Screening of crystals that contain cadmium for a target effective electron mass

Among 9 crystals that contain cadmium, we seek a crystal whose effective electron mass equals 0.483 mₑ to within 0.010 mₑ. Candidates are calculated one after the other with mBJ, using VASP. Structural relaxation preceded the calculations and was carried out with PBEsol.

Values of the band gap are available for every candidate from prior calculations. They are given in the table.

| candidate | structure | band gap (eV) |
|---|---|---|
| Mg6Cd2Se3S5 | P3m1 | 2.7 |
| Cd2PbS3 | Cc | 2.8 |
| Mg2Zn3CdO6 | P3m1 | 1.6 |
| CdPbSeS | P3m1 | 1.9 |
| Mg2Zn3CdSe6 | P3m1 | 2.5 |
| In2Cd3SnO8 | Cm | 1.8 |
| Mg2Zn3CdS6 | P3m1 | 3.3 |
| CdGeN2 | R-3m | 1.3 |
| Cd2SeSO8 | Amm2 | 5.1 |

Within crystals that contain cadmium, those with a larger band gap have in earlier results mostly shown a larger effective electron mass. The next candidate is chosen with this in mind.

The first calculation, for CdGeN2, yields an effective electron mass of 0.159 mₑ.

The value lies below the target. Choosing a larger band gap, the next candidate is Cd2PbS3 at 2.8 eV, giving 0.874 mₑ.

Joining the two most recent results by a straight line indicates a band gap of about 2.0 eV. Among those left, CdPbSeS (1.9 eV) lies nearest and gives 0.479 mₑ.

Since this crystal matches the target of 0.483 mₑ, the search concludes with it.